## Biaxial strain in its plane as a control of the maximum zone-centre phonon frequency without LO shift in Sb2TeSeS (single layer)

This section locates, by PBE calculations in VASP 6.6.1, the biaxial strain in its plane for which the maximum zone-centre phonon frequency without LO shift of Sb2TeSeS (single layer) equals 226.2 cm⁻¹ within 2.0 cm⁻¹. Calculations are available only at 0, +1.5, +3 and +4.5 %.

We begin at 0 %, which gives 236.8 cm⁻¹. The first run sat at the edge of the available settings and exceeded the target. The search therefore moved inward to +1.5 %, where the result was 225.4 cm⁻¹. The result meets the target of 226.2 cm⁻¹ within the tolerance, ending the search after two runs.